## Value of the biaxial strain in the plane normal to [001] for a chosen minimum direct gap in MgSe (rock salt)

The minimum direct gap of MgSe (rock salt) should reach 2.25 eV, within 0.03 eV. The biaxial strain in the plane normal to [001] needed for this is found from PBEsol calculations in the unnamed plane-wave code. Calculations are available only at the following settings: -3, -2.5, -1.5, -1, -0.5, 0, +0.5, +1, +1.5 and +3 %.

The search begins at −0.5 %, with a result of 2.53 eV. The result lies above the target, and one run cannot show which way to move. The run at 0 % gives 2.50 eV. A straight line through the last two runs reaches the target at about +4.17 %. The nearest available setting, +3 %, gives 2.15 eV. The last two runs, joined by a straight line, meet the target at about +2.14 %. The run at +1.5 %, the nearest available, gives 2.32 eV. Neither +1.5 % nor +3 % gives a result within the tolerance, although the target of 2.25 eV lies between their results and no setting exists between them. The closer of the two is +1.5 %, with 2.32 eV. Linear interpolation puts the target near +2.12 %.